### A crystal with a set Young's modulus, chosen from crystals that contain aluminium

Among 12 crystals that contain aluminium, the aim is to find a crystal with a Young's modulus of 40.3 GPa, within 9.0 GPa. The calculations use SevenNet-0+D3(BJ) in SevenNet and treat one candidate at a time.

The following table lists the formation energy of each candidate, taken from earlier calculations.

| candidate | formation energy (eV/atom) |
|---|---|
| Al6Sb3As2P (P31m) | −0.2524 |
| Lu2AlGaO6 (Cm) | −3.0212 |
| Al2Ga2SbAs3 (R3m) | −0.2827 |
| YSc4AlN6 (Cm) | −1.8771 |
| AlGaInN3 (Cc) | −0.7185 |
| AlGa2Tl3TeSe5 (Cm) | −0.3820 |
| Al2Ga2Sb3As (Cm) | −0.1539 |
| ScAlGaN3 (Cc) | −1.3044 |
| ScAl2InO6 (P2_1/c) | −2.7193 |
| ScAl2BiO6 (P2_1/c) | −2.6181 |
| ScAlO3 (R3c) | −3.3736 |
| AlGaIn2Sb4 (R3m) | −0.0516 |

Since earlier results for crystals that contain aluminium show that those with a higher formation energy mostly have a lower Young's modulus, the formation energy of each candidate offered a guide to where its Young's modulus would lie.

Lu2AlGaO6 is calculated first. Its Young's modulus is 157.0 GPa. The result lies above the target. The next candidate therefore has a higher formation energy: ScAlGaN3, at −1.3044 eV/atom, which gives 181.6 GPa. The rule of thumb does not hold for ScAlGaN3, whose result moved away from the target. Other factors besides the formation energy play a part, and the search goes on. With the value too high, a candidate with a higher formation energy follows. AlGaIn2Sb4, whose formation energy is −0.0516 eV/atom, gives 34.3 GPa. The crystal therefore meets the condition, and no further candidates need to be checked.